The target is a mean nearest-neighbour distance of 2.1319 Å for Ba2YCu3O8 (P4/mmm), with a tolerance of 0.0020 Å. The setting varied is biaxial strain in the (001) plane. Each run is a SevenNet-l3i5 calculation in SevenNet 0.13.0. Only -3, -2, -1 and 0 % can be used as settings.

At -2 %, the first result is 2.1047 Å. The last result was too low. The choice of the next setting follows from the fact that stretching a crystal usually moves its atoms apart. That setting is -1 %. It yields 2.1187 Å. By a straight line through the last two results, the target lies at about -0.1 %. 0 % is the nearest setting that can be used. It gives 2.1328 Å. This is within the tolerance of the target. The search ends.